Which of 12 crystals of two elements comes to an elastic constant C12 of 197 GPa, give or take 6 GPa? To find out, MACE-MPA-0 calculations in MACE are run for one candidate at a time.

The table below lists the volume per atom for each candidate, taken from earlier calculations.

<table>
<tr><th>candidate</th><th>volume per atom (Å³)</th></tr>
<tr><td>TaB2 (I4_1/amd)</td><td>9.10</td></tr>
<tr><td>MoC (P6_3mc)</td><td>11.83</td></tr>
<tr><td>Fe3Sn (Fm-3m)</td><td>13.66</td></tr>
<tr><td>SrGa2 (P6/mmm)</td><td>26.09</td></tr>
<tr><td>AlPt (CsCl type)</td><td>14.58</td></tr>
<tr><td>Y2O3 (Ia-3)</td><td>15.33</td></tr>
<tr><td>Ni7Ru (Fm-3m)</td><td>11.38</td></tr>
<tr><td>AlP (zinc blende)</td><td>20.68</td></tr>
<tr><td>Ag2O (Pn-3m)</td><td>18.82</td></tr>
<tr><td>Ti2Ni (antifluorite)</td><td>16.22</td></tr>
<tr><td>Zn3Pt (P-6m2)</td><td>14.94</td></tr>
<tr><td>Si2C (I-4m2)</td><td>13.03</td></tr>
</table>

Earlier results for crystals of two elements point to a tendency for the elastic constant C12 to be lower when the volume per atom is larger, and the search makes use of this.

1. The search opens with Si2C, for which the result is 61 GPa.
2. The value is too low, which points to a smaller volume per atom. The next choice, Ni7Ru at 11.38 Å³, yields 176 GPa.
3. As the result is too low, the search moves to a smaller volume per atom and takes TaB2 (9.10 Å³), which comes out at 200 GPa.

With this the result falls inside the tolerance, which identifies the crystal that was looked for.